This search looks among 12 crystals that contain gallium for a band gap of 1.190 eV within 0.100 eV. Candidates are taken one by one, and each is calculated with SCAN+rVV10 in VASP.

For each candidate, the volume per atom is available from earlier calculations:

| candidate | structure | volume per atom (Å³) |
|---|---|---|
| AgGaS2 | P3m1 | 18.5 |
| Ga3InAs4 | P-43m | 23.9 |
| GaAgTe2 | I-42d | 29.9 |
| AlGa2InO6 | Cm | 10.9 |
| GaBN2 | P-4m2 | 8.3 |
| LaGaO3 | R-3c | 11.7 |
| GaInGe2Te6 | P312 | 30.9 |
| GaInSbAs | P3m1 | 28.4 |
| AlGaInP3 | P3m1 | 21.8 |
| GaInSbP | P3m1 | 27.0 |
| GaCuTeS | Cc | 22.2 |
| GaAgO2 | I-42d | 13.4 |

For crystals that contain gallium, earlier results suggest that the band gap is mostly smaller where the volume per atom is larger. We use this as a guide.

1. AlGa2InO6 is the first candidate. Its result is 2.759 eV.
2. The value is too high. AgGaS2, whose volume per atom is larger at 18.5 Å³, comes next and gives 1.144 eV.

The result is within the tolerance, so this is the crystal we were looking for.